The task was to find, by calculation with PBEsol in VASP 6.6.1, the thickness of a film with (110) faces at which Li3Sb (Fm-3m) has an ionisation energy of 3.94 eV within 0.01 eV. The relaxation of the structures was done separately, with PBE, before these calculations. I should say that runs are possible at 4.6, 9.3, 13.9 and 18.5 Å and at nothing in between.

Starting at 13.9 Å, the result was 3.92 eV. That is too low, and from one run alone it isn't clear which way to go, so the second run was at 4.6 Å. It gave 3.53 eV.

Since the last step took the result further from the target, the next run was at 18.5 Å, in the opposite direction. It gave 3.94 eV. That meets the target within the tolerance, so there was no need to go further. In all, the search used three runs.